### Finding the biaxial strain in the (11-20) plane that gives SiO2 (P6_222) the wanted mean nearest-neighbour distance

To find the biaxial strain in the (11-20) plane that brings the mean nearest-neighbour distance of SiO2 (P6_222) to 1.626 Å, within a tolerance of 0.001 Å, a sequence of PBE calculations was run with GPAW. Only the settings -3, -1.5, 0 and +1.5 % are accessible to the calculations, which restricts the comparison to these points.

The opening run is made at 0 % and returns 1.632 Å. The result so far was too high, and since stretching a crystal usually moves its atoms apart, the next run used -1.5 %, which gave 1.626 Å. The result is therefore close enough to the target, and the search concluded after two runs.